Which of 11 bismuth-doped crystals has a change in volume per atom of 1.54 %, within 0.20 %? To find out, we calculate the change in volume per atom with PBE in VASP, one candidate at a time. For each candidate, the distance to the site's neighbours is known from previous calculations. These values are collected here.

| candidate | crystal structure | defect | mean distance to neighbours (Å) |
|---|---|---|---|
| SrSnN2 | P4/nmm | Bi-doped, cell of 32 atoms | 2.2825 |
| HfSn3O8 | Cmmm | Bi-doped, cell of 24 atoms | 2.2299 |
| MgCdTe2 | P3m1 | Bi-doped, cell of 36 atoms | 2.8917 |
| MnSiN2 | Pna2_1 | Bi-doped, cell of 32 atoms | 2.2518 |
| MgTe | Cmc2_1 | Bi-doped, +1.5% biaxial strain in the (10-10) plane, cell of 32 atoms | 2.9103 |
| CaLa2SnO6 | R-3 | Bi-doped, cell of 40 atoms | 2.2337 |
| WMo3N4 | P-3m1 | Bi-doped, cell of 32 atoms | 2.4415 |
| HfGeO4 | I4_1/a | Bi-doped, cell of 24 atoms | 2.1212 |
| Cs2LiLuCl6 | Fm-3m | Bi-doped, cell of 40 atoms | 2.7240 |
| AuSb2 | Pa-3 | Bi-doped, cell of 24 atoms | 2.9219 |
| BaCrO2 | P4/mmm | Bi-doped, cell of 32 atoms | 2.2643 |

Earlier results for bismuth-doped crystals show that those with a larger distance to the site's neighbours mostly have a smaller change in volume per atom. We used this to guide our choice of candidates. We start with Bi-doped HfGeO4. Its change in volume per atom is 5.76 %. Since we are above the target, we look for a larger distance to the site's neighbours. For Bi-doped MgCdTe2 it is 2.8917 Å, and the result is 0.40 %. The last two results define a straight line, which meets the target at a distance to the site's neighbours of about 2.7278 Å. Of the remaining candidates, Bi-doped Cs2LiLuCl6 with 2.7240 Å is nearest to this, and it gives 1.41 %. This crystal is therefore the one we set out to find, with 1.54 % as the target, and no further candidates needed checking.